Here is a search problem. For NaBr (rock salt), at which pressure does the minimum direct gap come to 4.417 eV within 0.030 eV? The runs use PBE in FLEUR MaX-R8.1. A relaxation with r2SCAN provided the crystal structures for these calculations. The available settings are limited to 0, 1.5, 3 and 6 GPa.

Our first try is at 0 GPa, and it comes out at 4.217 eV. We began at one end of the range and got a value below the target. The search can only continue in one direction now. Trying 1.5 GPa gives 4.403 eV. The result falls within the tolerance, so the search is finished after two runs.